Target: a formation energy of -0.1489 eV/atom, within 0.0200 eV/atom. Candidates: 13 crystals that contain tungsten. Each is calculated with r2SCAN in VASP, one at a time. Earlier calculations give the mean nearest-neighbour distance for each candidate. These values are listed below.

\begin{tabular}{lr}
\hline
candidate & mean nearest-neighbour distance (Å) \\
\hline
HfWSi4 (Cmmm) & 2.67 \\
Nb3Ga2W3 (R32) & 2.60 \\
TaWO4 (Pmmm) & 1.99 \\
TiTaW2 (Cmm2) & 2.74 \\
Pd2W (I4/mmm) & 2.72 \\
W4N3 (I4/mmm) & 2.13 \\
RuWN (P4/nmm) & 2.31 \\
NbW2C3 (P6\_3/mmc) & 2.10 \\
WMo2C3 (Cm) & 2.19 \\
HfWSi4 (Amm2) & 2.58 \\
TiW7 (P2/m) & 2.73 \\
WMoN2 (Cc) & 2.16 \\
WMo2 (CdI2 type) & 2.73 \\
\hline
\end{tabular}

Earlier results for crystals that contain tungsten show that those with a larger mean nearest-neighbour distance mostly have a higher formation energy. This guides the choice.

1. We start with WMo2C3, which gives -0.2137 eV/atom.
2. To bring the value up, a crystal with a larger mean nearest-neighbour distance is chosen. This is HfWSi4 (Amm2) (2.58 Å), which gives -0.1576 eV/atom.

This is the crystal sought. The search ends after two runs.